Search over 15 crystals of two elements for an electronic permittivity of 5.227, within 0.200. Method: r2SCAN. Program: the unnamed code. One candidate per run. The crystal structures come from an earlier relaxation with PBEsol.

The band gap of each candidate is known from earlier calculations. The table lists them.

| candidate | structure | band gap (eV) |
|---|---|---|
| AlSb | zinc blende | 1.49 |
| Al2O3 | R-3 | 6.78 |
| ZrO2 | P4_2/nmc | 4.60 |
| CaF2 | rutile | 7.65 |
| Ge3N4 | P6_3/m | 2.60 |
| SiC | P3m1 | 2.37 |
| Hf3N4 | I-43d | 2.23 |
| Ge3N4 | I-43d | 2.35 |
| Si3N4 | I-43d | 4.73 |
| La2O3 | P-3m1 | 4.23 |
| CaF2 | Pmc2_1 | 7.11 |
| NaCl | rock salt | 5.98 |
| GaN | zinc blende | 2.17 |
| HfO2 | rutile | 4.61 |
| AgCl | rock salt | 1.48 |

For crystals of two elements, earlier results indicate that the electronic permittivity is mostly lower where the band gap is larger. The search uses this to decide which candidate to try. Run 1 is Si3N4. Its electronic permittivity comes out as 4.386. The result is below the target. La2O3 has a smaller band gap (4.23 eV) and is tried next. It gives 4.485. Below the target. A smaller band gap is needed, so Ge3N4 (P6_3/m) comes next, with 2.60 eV. Its result is 4.806. This is too low. The next candidate is GaN, whose band gap is smaller, at 2.17 eV. It gives 5.498. A straight line through the last two results puts the target at a band gap of about 2.34 eV. Of the candidates left, Ge3N4 (I-43d) comes nearest, with 2.35 eV. It gives 5.346. This crystal meets the target. Done.